Finding the pressure that gives Ba2SrTi3O9 (Cmmm) a chosen density

The question here is which pressure gives Ba2SrTi3O9 (Cmmm) a density of 6.21 g/cm³, to within 0.03 g/cm³. Calculations with PW91, run in SIESTA, are used to answer it. Calculations are available only at the following settings: 0, 5, 10 and 20 GPa.

The first run, at 0 GPa, gives 5.64 g/cm³. So far the result is too low. It is known that pressure raises the density. The search therefore continues with 10 GPa, and the calculation returns 5.94 g/cm³. A straight line through the last two runs reaches the target at about 19.0 GPa. The nearest available setting is 20 GPa, which gives 6.20 g/cm³. That is within the tolerance, and no further run is needed.